**Finding the pressure that gives ZrSiC2 (Cm) a target minimum direct gap**

At which pressure does ZrSiC2 (Cm) attain a minimum direct gap of 0.30 eV, within 0.01 eV? PBE calculations in VASP address this. Within this study, simulations are restricted to 0, 1.5, 3 and 6 GPa.

At 0 GPa, the initial calculation yields 0.35 eV. Here the first setting, taken from one end of the range, gave too high a result. Consequently, the search moves to 1.5 GPa, which gives 0.32 eV. Following a straight line through the latest pair of runs points to roughly 2.5 GPa. The calculation at 3 GPa returns 0.30 eV. Since this matches the target of 0.30 eV within the tolerance, no further runs are needed.